**TiW2MoSe8 (Pmm2): lattice parameter b controlled by pressure**

At what pressure does TiW2MoSe8 (Pmm2) have a lattice parameter b of 12.7027 Å, within 0.0100 Å? Calculations with r2SCAN+D3(BJ) in VASP answer this. Runs exist for 0, 0.5, 1 and 1.5 GPa only.

A first calculation at 0 GPa returns 12.8926 Å. At this point the value is too high. From physics, pressure usually shortens the lattice parameters, so 1 GPa comes next, with a result of 12.7055 Å. That result meets the target of 12.7027 Å within the tolerance, so no further runs are needed.